# Among crystals that contain selenium, one crystal with the wanted maximum zone-centre phonon frequency without LO shift

The aim is to find, among 9 crystals that contain selenium, one with a maximum zone-centre phonon frequency without LO shift of 295 cm⁻¹ within 6 cm⁻¹. Candidates are calculated one at a time with PET-MAD-S 1.6 in UPET.

For each candidate, previous calculations provide the mean nearest-neighbour distance, as shown below.

| candidate | structure | mean nearest-neighbour distance (Å) |
|---|---|---|
| Nb2Se8I | I422 | 2.5206 |
| Cu2SiSeS2 | Imm2 | 2.2081 |
| Zn3Cd3Te5Se | P3m1 | 2.6756 |
| MgCu7Se2S6 | P3m1 | 2.2655 |
| Na2Ga2Te3Se | Fmm2 | 2.7509 |
| Hg5Se4S | R3m | 2.6497 |
| InCuSeS | P-4 | 2.3906 |
| Pb2SeS | P4/mmm | 3.0424 |
| ZnGeSeS | Pmm2 | 2.4563 |

Earlier results for crystals that contain selenium show that those with a larger mean nearest-neighbour distance mostly have a lower maximum zone-centre phonon frequency without LO shift. This guides the choice of candidates. The first candidate is ZnGeSeS, whose maximum zone-centre phonon frequency without LO shift comes out as 304 cm⁻¹. The value lies above the target. The next candidate has a larger mean nearest-neighbour distance: Nb2Se8I, at 2.5206 Å, which gives 294 cm⁻¹. This crystal fulfils the requirement. No further candidates are examined.